The goal is a band gap of 0.82 eV for Si (C2/m), with a tolerance of 0.02 eV. We vary the biaxial strain in the (010) plane and calculate each case with HSE06 in the unnamed plane-wave code. Runs can only be made at 0, +1.2, +2.4 and +3.6 %.

Our first run is at +2.4 %. It yields 1.16 eV. The result is too high, but one point alone does not show the direction. A second run at +1.2 % gives 1.00 eV.

Following the straight line through the last two runs leads to about -0.2 %. So the next run is at 0 %, which yields 0.82 eV. We are now within the tolerance, and the search is complete.

The runs described so far are gathered below. Each row is one run, listed in the order in which it was made.

| strain (%) | band gap (eV) |
|---|---|
| 2.4 | 1.16 |
| 1.2 | 1.00 |
| 0 | 0.82 |